**Finding the thickness of a film with (10-10) faces that gives AlAs (wurtzite) a chosen ionisation energy**

Using the unnamed code with PBE, we search for the thickness of a film with (10-10) faces at which the ionisation energy of AlAs (wurtzite) equals 5.391 eV within 0.004 eV. The set of available settings is limited to 6.9, 10.4, 13.9 and 17.4 Å.

Starting at 13.9 Å, we obtain 5.319 eV. Since the value is too low and one run cannot indicate the direction, we try 10.4 Å next. This gives 5.340 eV.

The last step went in the right direction but not far enough, so the next run is at 6.9 Å. It gives 5.392 eV. As this falls within the tolerance, we stop the search, having made three runs in total.